The goal was to identify which of 14 crystals that contain nickel has a maximum zone-centre phonon frequency without LO shift of 232.46 cm⁻¹ to within 8.00 cm⁻¹. For this purpose, the maximum zone-centre phonon frequency without LO shift was calculated with PBEsol in GPAW, one candidate after another.

Values of the mean nearest-neighbour distance for all candidates are available from earlier calculations and are listed below.

```
candidate      structure  mean nearest-neighbour distance (Å)
FeNiF4              Cmmm                                2.006
NiIrSi4           P4/mmm                                2.372
Ni6SiGe2           P-62m                                2.331
VNiSi       half-Heusler                                2.352
Ga2NiPt           P4/mmm                                2.556
NiRuSi4           P4/mmm                                2.357
Ni2AgGe          Heusler                                2.548
TiNiSi2           P4/mmm                                2.575
Al4CoNi2Cu          Pmmm                                2.477
NiRuGe2           P4/mmm                                2.551
AlGaNiRu            P4mm                                2.537
ZnNi              P4/mmm                                2.483
AlNiRu              P3m1                                2.505
HfNiPb      half-Heusler                                2.651
```

Since earlier results for crystals that contain nickel show that a lower maximum zone-centre phonon frequency without LO shift is mostly found where the mean nearest-neighbour distance is larger, the search was directed accordingly. The search started with ZnNi, whose maximum zone-centre phonon frequency without LO shift comes out as 268.95 cm⁻¹. This is above the target, so we turned to a crystal with a larger mean nearest-neighbour distance, namely Ga2NiPt (2.556 Å), which gives 227.19 cm⁻¹. This candidate is accordingly the crystal in question, which brought the search to an end.